For Al3InO6 (R3), the share of Al replaced by Ga is sought at which the lattice parameter a equals 5.043 Å within a tolerance of 0.009 Å. The calculations are done with MACE-MPA-0+D3(BJ) in MACE 0.3.16. A run may be performed at each of the settings 0, 33.3, 66.7 and 100 %, but at no other setting.

A first run is made at 0 %. It gives 4.968 Å.

The first run, at the extreme setting, gave a value that was too low, which leaves only one direction open. The run at 33.3 % comes next and yields 5.040 Å.

This result is acceptable within the tolerance, which ends the search.